The question is which shear strain between [11-20] and [0001] brings the minimum optical phonon frequency of MoS2 (P6_3/mmc) to 22.4 cm⁻¹, within 0.9 cm⁻¹. It is answered by HSE06+D3 calculations carried out with VASP. Runs are available at 0, +1.8, +3.6 and +5.4 % and at no intermediate or further settings.

The first calculation is done at 0 % and gives 29.4 cm⁻¹. The first run used a setting at one end of the available range, and the result was too high. Only settings on one side are therefore left, and +3.6 % was run next. It gave 25.0 cm⁻¹. Drawing a straight line through the last two points puts the target near +5.7 %. The run at +5.4 %, the nearest available setting, gives 20.6 cm⁻¹. The results for the neighbouring settings +3.6 % and +5.4 % enclose 22.4 cm⁻¹, but both miss it by more than the tolerance. The search therefore finds no suitable setting. The closest value is 20.6 cm⁻¹ for +5.4 %, and a straight line between the two results gives about +4.7 %.